### Adjusting share of Ni replaced by Pt to reach a target Poisson's ratio in AlNi (CsCl type)

Calculations at the PBEsol level in VASP are used here to find at which share of Ni replaced by Pt the Poisson's ratio of AlNi (CsCl type) equals 0.3311, within 0.0050. Runs are possible only at the following settings: 0, 25, 50 and 75 %.

Starting at 50 %, the calculation gives 0.3625. That is too high, and one run does not show which way to go, so a second run follows at 75 %. It gives 0.3946. Next, 25 % is chosen as the setting nearest to 26 %, where a straight line through the last two runs meets the target. It gives 0.3316. The search is complete after three runs, since the value meets the tolerance.

In the table that follows, each run described so far is listed in the order in which it was made.

| share replaced (%) | Poisson's ratio |
|---|---|
| 50 | 0.3625 |
| 75 | 0.3946 |
| 25 | 0.3316 |